# Adjusting the biaxial strain in the (010) plane to set the density of Mg3AsP (Pmm2)

For Mg3AsP (Pmm2), the aim was to find the biaxial strain in the (010) plane at which the density came to 2.71 g/cm³, to within 0.01 g/cm³. This was done by calculations with PBEsol, using VASP 6.6.1. Calculations could be performed at -3, -1.5, 0, +1.5 and +3 %, and at these settings alone.

The first run, at 0 %, gave 2.61 g/cm³. Because stretching a crystal usually lowers its density, and the value up to this point was too low, -1.5 % was taken as the next setting. It yielded 2.67 g/cm³. A straight line through the two most recent runs met the target at roughly -2.5 %. Since -3 % was the nearest available setting, it was taken next. It gave 2.73 g/cm³. The search ended without success. Between the neighbouring settings -3 % and -1.5 % the result crossed the target of 2.71 g/cm³, but both values lay outside the tolerance. The nearer of the two was -3 %, at 2.73 g/cm³, and a straight line between them gave about -2.5 % for the target.